Among 10 single layers, I looked for one with an ionisation energy of 3.75 eV to within 0.10 eV. The calculations were done with LAK in VASP 6.6.1, one candidate at a time. I should mention that the geometries were relaxed with PBEsol before these calculations were done.

We already have the band gap of each candidate from earlier calculations. I have listed them here:

| candidate | band gap (eV) |
|---|---|
| PtSnTeSeS2 | 0.6 |
| W2MoTe6 | 1.3 |
| GeTe | 0.4 |
| Sc2SeS2 | 1.9 |
| GeSe | 1.1 |
| GeS | 1.7 |
| WMo2Te6 | 1.3 |
| InBiBr6 | 3.6 |
| HfSeS | 1.2 |
| Sb2S3 | 1.6 |

What helps here is that, for single layers, earlier results show a larger band gap mostly going with a higher ionisation energy. I picked candidates on that basis.

The first candidate was WMo2Te6, with an ionisation energy of 4.77 eV.

Since the result is above the target, I moved to a smaller band gap and took PtSnTeSeS2 (0.6 eV), which gave 5.12 eV.

With PtSnTeSeS2, the result went the wrong way, which shows that the band gap doesn't decide everything. I continued the search. Since the result is above the target, I moved to a smaller band gap and took GeTe (0.4 eV), which gave 3.76 eV.

Since that is close enough to 3.75 eV, this crystal is the one the search was meant to find, and the search ends after three runs.